Which of 9 crystals that contain chlorine has a bulk modulus of 112.3 GPa, within 2.0 GPa? The bulk modulus is calculated with PET-OMat-S in UPET, one candidate at a time. From earlier calculations, the formation energy is already known for each candidate:

| candidate | structure | formation energy (eV/atom) |
|---|---|---|
| Ca2PCl | R-3m | -1.745 |
| Na5BrCl4 | I4/mmm | -1.896 |
| Mg3H2Cl4 | I4/mmm | -1.293 |
| GePbCl4 | R-3m | -1.067 |
| V4HCl | P-1 | 0.031 |
| Mg3NCl3 | Pm-3m | -1.305 |
| NaAuCl2 | P4/mmm | -0.960 |
| LaTaP2Cl2 | R-3m | -0.750 |
| CsSnI2Cl | Pmmm | -1.224 |

For crystals that contain chlorine, the formation energy and the bulk modulus mostly rise together in earlier results, with a higher formation energy going with a higher bulk modulus. The choice below follows this. The first candidate is Mg3NCl3, with a bulk modulus of 69.2 GPa. That is too low, so the next candidate should have a higher formation energy: LaTaP2Cl2, with -0.750 eV/atom. It gives 62.7 GPa. The result for LaTaP2Cl2 moved away from the target, against the rule of thumb, so formation energy is not all that counts. The search goes on. With the value below the target, V4HCl is chosen for its higher formation energy of 0.031 eV/atom. It yields 112.0 GPa. This crystal matches the target of 112.3 GPa within the tolerance, so it is the one we were looking for.